At which biaxial strain in the (111) plane does the in-plane stress of C (diamond) reach -33.75 GPa, within 3.00 GPa? Calculations with r2SCAN-L in VASP 6.6.1 are used to find out. Runs can be performed at -2.4, -1.2, +1.2 and +2.4 % and at no other settings.

Run one is made at +2.4 % and gives 26.43 GPa. It is established that more stretching needs more tensile stress. With the value so far too high, the search continues at -1.2 %. The result is -15.65 GPa. A straight line through the last two runs reaches the target at about -2.7 %. The nearest available setting is -2.4 %, which gives -33.10 GPa. The target was -33.75 GPa. This result is within the tolerance, so no further run is needed.